The task is to find which of 11 crystals that contain gallium has a formation energy of -2.07 eV/atom, within 0.09 eV/atom. The formation energy is calculated for one candidate at a time with PBE in Quantum ESPRESSO.

Each candidate's mean atomic mass is available in advance and appears in the table below.

```
candidate   structure  mean atomic mass (u)
Mn2GaCoN       P4/mmm                  50.5
GaPO4          C222_1                  27.4
AlGa2Sb2N       I-4m2                  70.7
Y4GaN5           R-3m                  49.5
Al2Ga6P7N          Pm                  43.9
Cr6GaBi         P-6m2                  73.8
LuGa3O6            R3                  48.0
Al2Ga3SbN6         Cm                  39.1
AlGa2AsP2        P3m1                  50.5
Zn3AlGaO6          Pm                  35.3
Ga5SbAsPN2         Cm                  60.4
```

The choice of candidate follows a trend from earlier results for crystals that contain gallium: where the mean atomic mass is higher, the formation energy is mostly higher as well.

The first run, for Cr6GaBi, yields a formation energy of 0.40 eV/atom.

The result lies above the target. Next is Zn3AlGaO6, whose mean atomic mass of 35.3 u is lower, and the calculation gives -1.81 eV/atom.

A straight line through the last two results puts the target at a mean atomic mass of about 30.8 u. Of the remaining candidates, GaPO4 comes nearest, at 27.4 u, and gives -2.10 eV/atom.

The result is close enough to the target, and the search stops at this crystal.